**Finding the pressure that gives BAs (zinc blende) a chosen minimum direct gap**

Using G0W0@PBE in VASP 6.6.1, we search for the pressure at which the minimum direct gap of BAs (zinc blende) comes to 4.199 eV, allowing a deviation of 0.005 eV. A relaxation with PBEsol precedes these calculations and fixes the crystal structures. The setting must come from the list 0, 2.5, 5, 7.5 and 10 GPa, as these are the only values at which a run is possible.

We begin at 0 GPa and obtain 4.103 eV. An extreme setting starts the search, and its result falls short of the target. This leaves candidates on one side only. Among them, 2.5 GPa comes next and gives 4.130 eV. A straight line through the last two runs reaches the target at about 8.9 GPa. The nearest available setting is 10 GPa, and it gives 4.200 eV. Here the result reaches the target of 4.199 eV within the tolerance, and the search ends.